# A search over the share of Pb replaced by Si for the electron affinity of ZnPbCl6 (single layer)

Using LDA as run in SIESTA, calculations are performed for ZnPbCl6 (single layer) at several values of the share of Pb replaced by Si until its electron affinity lies within 0.100 eV of 3.878 eV. For this question, the available settings are 0, 33.3, 66.7 and 100 %. Runs at any setting in between cannot be made.

The first calculation, at 66.7 %, gives 6.425 eV.

With the value above the target and only one run available, it is not clear in which direction to proceed, so the setting is tried at 33.3 % as well. This gives 6.485 eV.

The result moved away from the target rather than towards it. A run on the other side, at 100 %, gives 3.918 eV.

This result lies close enough to the target, so no further runs are needed.

The table below lists all of the runs described above, in the order in which they were carried out.

| share replaced (%) | electron affinity (eV) |
|---|---|
| 66.7 | 6.425 |
| 33.3 | 6.485 |
| 100 | 3.918 |